This search runs through 9 crystals of three elements to find a Debye temperature of 874 K, allowing 20 K. Calculations with PET-MAD-S 1.6 in UPET are done for one crystal at a time.

For all candidates, the mean atomic mass is known in advance. The values are as follows.

| candidate | mean atomic mass (u) |
|---|---|
| Zr6CN3 (R3) | 60.1 |
| Ga7AsP6 (R3m) | 53.5 |
| TiNbB2 (P4/mmm) | 40.6 |
| Cd2NF (R-3m) | 64.5 |
| In2AsP (Pm) | 83.9 |
| Al4AsP3 (Pmm2) | 34.5 |
| Cd5PbTe6 (C2/m) | 127.9 |
| Ti2VC3 (Immm) | 30.5 |
| NaCdSi (P4/nmm) | 54.5 |

For crystals of three elements, earlier results indicate that the Debye temperature is mostly lower where the mean atomic mass is higher. This serves as a guide.

For the first candidate, Cd2NF, the calculated Debye temperature is 261 K.

The value lies below the target. Next comes Ti2VC3, which has a lower mean atomic mass, namely 30.5 u, and gives 868 K.

This is the crystal sought. The search ends after two runs.